Screening crystals that contain tantalum by formation energy

The task is to find which of 10 crystals that contain tantalum has a formation energy of −0.58 eV/atom, within 0.02 eV/atom. The formation energy is calculated with SCAN in GPAW, one candidate at a time.

Previous calculations provide the mean nearest-neighbour distance for all candidates. They are shown in the table that follows.

```
candidate,structure,mean nearest-neighbour distance (Å)
TaP,WC type,2.522
TaNbC2,P-6m2,2.226
TaAs,I4_1md,2.592
TiTaW2,Pmmm,2.717
TaS4,P4/mcc,2.263
TiTaRu2,Heusler,2.687
TaPtRu2,Heusler,2.683
TaVW2,Pmmm,2.716
TaC,rock salt,2.223
TaSe4,P4/mcc,2.567
```

For crystals that contain tantalum, previous results indicate that the mean nearest-neighbour distance and the formation energy tend to rise together, those with a larger mean nearest-neighbour distance mostly having a higher formation energy. We use this to pick candidates. We begin with TaP and obtain −0.96 eV/atom. This is too low, so the next candidate should have a larger mean nearest-neighbour distance: TiTaW2, with a mean nearest-neighbour distance of 2.717 Å. It gives 0.00 eV/atom. A straight line through the last two points meets the target at a mean nearest-neighbour distance of about 2.599 Å. The nearest candidate left, TaAs with 2.592 Å, gives −0.58 eV/atom. Its result lies within the tolerance of the target, so this is the crystal sought, found after three runs.